# Finding the number of layers that gives SiH (P-3m1) a target band gap

The target is a band gap of 2.331 eV (within 0.008 eV) for SiH (P-3m1). Calculations with r2SCAN+D3(BJ) in GPAW 26.7.0 locate the required number of layers. We considered exclusively the values 1, 2, 3 and 5 layers.

Initially, at 5 layers, the value is 2.278 eV.
An initial calculation at the limit of the range gave a value below the target. Only settings in one direction are therefore left, and 3 layers follows with 2.328 eV.
Agreement with the target of 2.331 eV is within the tolerance, which concludes the search after two runs.